Which of 11 crystals that contain oxygen has a band gap of 3.230 eV, within 0.200 eV? To find out, we calculate the band gap with HSE06 in the unnamed code for one candidate after another. The atomic positions and cell shapes were taken from a prior relaxation with r2SCAN. For all candidates the mean atomic mass is already known. It is listed here.

```json
[
  {"candidate": "Lu2ScAlO6 (C2/m)", "mean atomic mass (u)": 51.79},
  {"candidate": "Ba2HfTiO6 (P4/mmm)", "mean atomic mass (u)": 59.70},
  {"candidate": "Al2O3 (C2/m)", "mean atomic mass (u)": 20.39},
  {"candidate": "La3NbO7 (Cmcm)", "mean atomic mass (u)": 56.51},
  {"candidate": "Hf3TiO8 (Cmmm)", "mean atomic mass (u)": 59.28},
  {"candidate": "IrO2 (rutile)", "mean atomic mass (u)": 74.74},
  {"candidate": "BaTiO3 (Amm2)", "mean atomic mass (u)": 46.64},
  {"candidate": "ScAlO3 (R-3c)", "mean atomic mass (u)": 23.99},
  {"candidate": "Zr3O (P6_322)", "mean atomic mass (u)": 72.42},
  {"candidate": "Sr3Ca3V4O14 (Cmmm)", "mean atomic mass (u)": 33.79},
  {"candidate": "LiAlO2 (R3m)", "mean atomic mass (u)": 16.48}
]
```

In earlier results for crystals that contain oxygen, the band gap was mostly smaller when the mean atomic mass was higher. The next candidate is chosen with this in mind.

We start with ScAlO3. Its band gap is 5.782 eV. The result lies above the target, so the search moves to a higher mean atomic mass. BaTiO3, at 46.64 u, gives 3.744 eV. A linear estimate from the last two results points to a mean atomic mass of about 52.35 u. The closest candidate left is Lu2ScAlO6, at 51.79 u. It gives 5.547 eV. Contrary to the rule of thumb, Lu2ScAlO6 takes us further from the target. The mean atomic mass clearly does not decide everything, and we carry on. Since the result exceeds the target, the next choice is IrO2, whose mean atomic mass of 74.74 u is higher. It yields 0.000 eV. A straight line through the last two results puts the target at a mean atomic mass of about 61.38 u. Of the remaining candidates, Ba2HfTiO6 comes nearest (59.70 u), and it gives 3.295 eV. That matches the target of 3.230 eV, so this crystal is the one sought.